The task here is to find the biaxial strain in the (001) plane at which the volume per atom of Ba2TiSnO6 (P4/mmm) comes to 13.21 Å³, within 0.03 Å³. We answer it by calculation with PET-OMAD-S in UPET. We are restricted to the settings -1.6, -0.8, 0, +0.8 and +1.6 %, since these are the only ones for which calculations can be run.

The first run, at +0.8 %, gives 13.44 Å³. The value so far is too high. Since stretching a crystal usually gives it more volume, the next setting lies on the side that corrects this, and it is −0.8 %. It gives 13.16 Å³. Between the results at −0.8 % and +0.8 % lies the target, so we calculate next at 0 %, which lies between them, and find 13.30 Å³. No available setting reaches 13.21 Å³ within the tolerance. The target lies between the results for the neighbouring settings −0.8 % and 0 %, but neither result is close enough. The closer of the two is −0.8 %, with 13.16 Å³. A straight line between the two results reaches the target at about −0.51 %.